For Co4NiSi10 (Immm), the pressure giving a volume per atom of 12.097 Å³ (within 0.020 Å³) is determined by a series of r2SCAN runs in VASP 6.6.1. No settings other than 0, 2, 4 and 8 GPa were considered in the runs.

A first run at 0 GPa gives 12.548 Å³. It is known that pressure lowers the volume per atom. As the current value is too high, 4 GPa is run next and gives 12.305 Å³.

A straight line through the last two runs reaches the target at about 7.4 GPa. The nearest available setting, 8 GPa, gives 12.085 Å³. This result lies within the tolerance, so no further runs are made.